Searching crystals of two elements for a target effective electron mass

Our task is to find, among 11 crystals of two elements, a crystal with an effective electron mass of 0.267 mₑ, within 0.030 mₑ. Each candidate is calculated in turn with WC, using Elk 10.4.9. All crystal structures had first been relaxed with PBEsol, and the calculations were then carried out on those structures.

Earlier calculations provide the minimum direct gap for each of the candidates, and we collect these values in the table that follows.

```
candidate	structure	minimum direct gap (eV)
HfO2	fluorite	3.7
Li3P	P6_3/mmc	2.1
LiCl	rock salt	6.3
GaP	R-3m	1.1
TiO2	fluorite	1.8
CdSe	zinc blende	0.4
InP	zinc blende	0.5
Li2Se	antifluorite	3.3
SiSn	zinc blende	0.6
BaSe	rock salt	2.1
ZrO2	fluorite	3.8
```

Since earlier results for crystals of two elements mostly pair a larger minimum direct gap with a larger effective electron mass, we can use the minimum direct gap to steer the search among these candidates.

For the first candidate, CdSe, the effective electron mass comes to 0.044 mₑ. To raise the result, a candidate with a larger minimum direct gap is selected: TiO2 (1.8 eV), giving 0.676 mₑ. By a linear estimate from the last two results, the target should lie at a minimum direct gap of about 0.9 eV. The candidate left that comes nearest is GaP, with 1.1 eV, and its result is 0.262 mₑ. That falls within the tolerance, so the search ends here with this crystal after three runs.